In this example we have 11 crystals of space group P4/mmm and want to find one whose maximum zone-centre phonon frequency without LO shift is 129.69 cm⁻¹, within 10.00 cm⁻¹. The maximum zone-centre phonon frequency without LO shift is calculated for one candidate at a time, using PET-MAD-S 1.6 in UPET 0.3.1.

Earlier calculations have already provided the volume per atom for every candidate, as shown in the table below.

```
candidate   volume per atom (Å³)
CsRbPb2Br6                  41.6
CsNaF2                      22.1
ZrAl                        19.2
CoNiSi4                     12.6
ReWS6                       25.0
GaInS2                      20.2
VAu3                        16.6
K2SnPbI6                    48.9
Sc2AlGaAs4                  20.0
Ti3Al2W                     16.1
TaNb2AlW4                   16.5
```

For crystals of space group P4/mmm, earlier results suggest that a larger volume per atom usually goes together with a lower maximum zone-centre phonon frequency without LO shift. This gives us a useful hint about which candidate to try next.

We begin with Sc2AlGaAs4, whose maximum zone-centre phonon frequency without LO shift comes out as 247.95 cm⁻¹. Since the result is too high, the next candidate should have a larger volume per atom. ReWS6, at 25.0 Å³, gives 484.94 cm⁻¹. The rule of thumb did not work for ReWS6, whose result lies further from the target. The volume per atom is evidently not the whole story, and we keep searching. To bring the value down toward the target, we pick a crystal with a larger volume per atom, namely K2SnPbI6 with 48.9 Å³. It yields 126.99 cm⁻¹. This crystal therefore meets the target of 129.69 cm⁻¹ within the tolerance, and the search stops after three runs.